For InSb (I-4m2), we look for the share of Sb replaced by P that brings the lattice parameter a to 4.5173 Å, allowing a deviation of 0.0200 Å, and we do so by running PBE+D3(BJ) calculations in VASP. The only settings at which we can run the calculation are 0, 33.3, 66.7 and 100 %.

The search opens with a run at 0 %, which gives 4.6797 Å. A value that is too high at an end of the range tells us which way to go, since settings exist on one side only. The next step is 33.3 %, and this run gives 4.5059 Å. The result therefore lies close enough to the target of 4.5173 Å, and we stop after two runs.